Screening of crystals of space group Pm-3m for a target Debye temperature

The question addressed is which of 14 crystals of space group Pm-3m has a Debye temperature of 411.52 K, within 10.00 K. The Debye temperature is calculated one candidate at a time with PBEsol in VASP. Known values of the mean atomic mass are available for every candidate, as listed here.

```
candidate  mean atomic mass (u)
La4P3S                       85
K4Cl3F                       35
BaPb3Se4                    134
Ca3SbCl3                     50
Ca3PN                        33
Ti3CoSi8                     36
K3NaI4                       81
Mg4Te3S                      64
Ba4Se3O                     100
K3AgBr4                      68
Y3InO                        80
Mg8Si3Pb                     40
Ba4Te3Se                    126
La4SbP3                      96
```

Among crystals of space group Pm-3m, a higher mean atomic mass has mostly been found together with a lower Debye temperature in earlier results. The choice of the next candidate is guided by this.

A first calculation was made for Ba4Se3O, giving 228.49 K. Since the result was too low, Ca3SbCl3 was chosen next for its lower mean atomic mass of 50 u. A value of 302.15 K was obtained. To bring the result up, a candidate with a lower mean atomic mass is needed. The next calculation is for Ca3PN, with a mean atomic mass of 33 u, and gives 550.04 K. From a straight line through the last two points, the target is expected at a mean atomic mass of about 42 u. The run was made for Mg8Si3Pb, whose mean atomic mass of 40 u is closest, giving 413.82 K. With this result, the crystal sought is identified, and the search is stopped.